The task is to pick out, from 10 films with (111) faces that contain chlorine, one that has an ionisation energy of 6.72 eV within 0.06 eV. We calculate the ionisation energy for a single candidate at a time with PBE, run in GPAW 26.7.0.

We can draw on earlier calculations here, since they give the mean nearest-neighbour distance of every candidate. The table that follows summarizes them.

```
candidate      crystal structure                               film  mean nearest-neighbour distance (Å)
Rb2TeCl6(111)              Fm-3m                             18.3 Å                                 2.80
Si4Cl(111)                     –  13 Å, H-capped, Cl at the surface                                 2.25
Cs2TeCl6(111)              Fm-3m                             12.5 Å                                 2.82
Si3Cl(111)                     –  10 Å, H-capped, Cl at the surface                                 2.22
CaCl2(111)              fluorite                              7.6 Å                                 2.91
Cs2PbCl6(111)              Fm-3m                             12.5 Å                                 2.83
K2PdCl6(111)               Fm-3m                              5.7 Å                                 2.55
Sr3Cl2F4(111)                  –            10 Å, Cl at the surface                                 2.61
Rb2TiCl6(111)              Fm-3m                             17.7 Å                                 2.63
BaCl2(111)              fluorite                              8.5 Å                                 3.17
```

Earlier results for films with (111) faces that contain chlorine show that those with a larger mean nearest-neighbour distance mostly have a higher ionisation energy as well, and we can use this to guide our choice.

Our first choice is BaCl2(111). Its ionisation energy turns out to be 7.08 eV.

The result is too high. Following our rule, we turn to CaCl2(111), which has a smaller mean nearest-neighbour distance of 2.91 Å, and obtain 7.38 eV.

The result for CaCl2(111) has moved away from the target, against our rule of thumb, which shows that the mean nearest-neighbour distance is not all that matters. We continue the search from here. Since the result is too high, the next candidate should have a smaller mean nearest-neighbour distance. Rb2TiCl6(111), at 2.63 Å, gives 6.70 eV.

So this is the crystal we were looking for, with a result close enough to 6.72 eV. The search took three runs.